Among 11 sodium-doped crystals, one is sought whose gap between filled and empty levels equals 8.0 eV within 0.1 eV. The candidates are calculated one after the other with r2SCAN in VASP.

The values of change in volume per atom from earlier calculations are collected in the following table.

| candidate | crystal structure | defect | change in volume (%) |
|---|---|---|---|
| SrB6 | Pm-3m | Na-doped, cell of 56 atoms | -0.358 |
| KHF2 | I4/mcm | Na-doped, cell of 32 atoms | -3.458 |
| KH | rock salt | Na-doped, cell of 32 atoms | -2.440 |
| Sc4C3 | I-43d | Na-doped, cell of 28 atoms | -0.072 |
| Cu2ZnSnSe4 | I-42m | Na-doped, cell of 32 atoms | 0.199 |
| K2PdCl4 | P4/mmm | Na-doped, cell of 28 atoms | -2.295 |
| Mg2OsH6 | Fm-3m | Na-doped, cell of 72 atoms | 1.366 |
| Ca2Nb2O7 | Fd-3m | Na-doped, cell of 44 atoms | -0.001 |
| KLaTi2O6 | P4/mmm | Na-doped, cell of 40 atoms | -0.561 |
| K4HgP2 | R-3m | Na-doped, cell of 28 atoms | -1.687 |
| LiZrAlPd | F-43m | Na-doped, cell of 32 atoms | 1.150 |

Among sodium-doped crystals, the gap between filled and empty levels has in earlier results mostly fallen as the change in volume per atom rises, and the search is guided accordingly. Starting with Na-doped Sc4C3, the calculated gap between filled and empty levels is 0.0 eV. As the value falls short of the target, the next candidate should have a smaller change in volume per atom. This is Na-doped KHF2, at -3.458 %, which gives 8.0 eV. This crystal therefore satisfies the condition, and the search ends after two runs.